The question is which of 11 crystals of space group P-3m1 has a band gap of 0.76 eV, within 0.10 eV. I calculated candidates one at a time using SCAN in GPAW. Before these calculations, the structures had been relaxed with PBEsol.

I had the mean atomic mass for every candidate beforehand. Here it is:

| candidate | mean atomic mass (u) |
|---|---|
| Li2CuI3 | 76.35 |
| YAl2Ge2 | 57.63 |
| CaCd2Sb2 | 101.68 |
| Li2ScInO4 | 29.71 |
| Li2CuBr3 | 52.86 |
| CaCd2As2 | 82.95 |
| ScInCu2O4 | 43.86 |
| Mg3P2 | 26.97 |
| Cs2PdC2 | 79.25 |
| MgAl2C2 | 20.46 |
| Si2Ge | 42.93 |

For crystals of space group P-3m1, earlier results point to a pattern: a higher mean atomic mass usually comes with a smaller band gap. That is what I went by here.

1. I began with Li2CuBr3 and got 2.71 eV.
2. To bring the value down I chose CaCd2As2, with a higher mean atomic mass (82.95 u). It gives 0.71 eV.

That matches the target of 0.76 eV within the tolerance, so this crystal is the one, found after two runs.